For SiGe7 (Amm2), the shear strain between [100] and [010] giving a minimum direct gap of 0.218 eV within 0.007 eV is sought by calculation (r2SCAN, VASP). All structures had been relaxed with PBE prior to the calculations. Runs can be set up at 0, +1.2, +2.4 and +3.6 %. Intermediate settings are not possible.

The first calculation, at 0 %, yields 0.352 eV. The starting setting was the end of the available range, and its value was too high. The search can move in one direction only. Next: +1.2 %, giving 0.317 eV. A straight line through the last two runs reaches the target at about +4.6 %. Nearest available setting +3.6 %: 0.218 eV. Search complete after three runs: +3.6 %, with 0.218 eV.